Target for Ni2SbAs (P-6m2): a mean nearest-neighbour distance of 2.3989 Å, within 0.0020 Å. I vary the thickness of a film with (11-20) faces and calculate each setting with r2SCAN in the unnamed code. My calculations are restricted to 3.8, 5.6, 7.5 and 9.4 Å, so the answer has to come from those runs.

At 7.5 Å the first run gives 2.3939 Å. The value is below the target, but one point is not enough to know which way to go. At 3.8 Å I get 2.3466 Å.

Moving this way makes it worse, so the next run is at 9.4 Å instead. Result: 2.3990 Å. That is within the tolerance, so I stop here after three runs.